Finding the biaxial strain in the (0001) plane that gives PdTe2 (CdI2 type) a wanted maximum zone-centre phonon frequency without LO shift

Question: at what biaxial strain in the (0001) plane is the maximum zone-centre phonon frequency without LO shift of PdTe2 (CdI2 type) equal to 151.9 cm⁻¹, within 0.6 cm⁻¹? Method: MACE-MPA-0 calculations with MACE. Keep in mind that runs can be done at -2, -1, 0, +1 and +2 % and nowhere in between.

The search begins at +2 %, which gives 147.7 cm⁻¹.

The first result, taken at an end of the range, was too low. That leaves settings on one side only, so we go on with 0 %, which yields 153.8 cm⁻¹.

Draw a straight line through the last two results: it hits the target near +0.6 %. The nearest setting we can use is +1 %, and it gives 150.9 cm⁻¹.

Neither 0 % nor +1 % lands within the tolerance, although their results lie on either side of 151.9 cm⁻¹. Of the two, +1 % comes closest, with 150.9 cm⁻¹. Linear interpolation suggests the target would be met at about +0.7 %.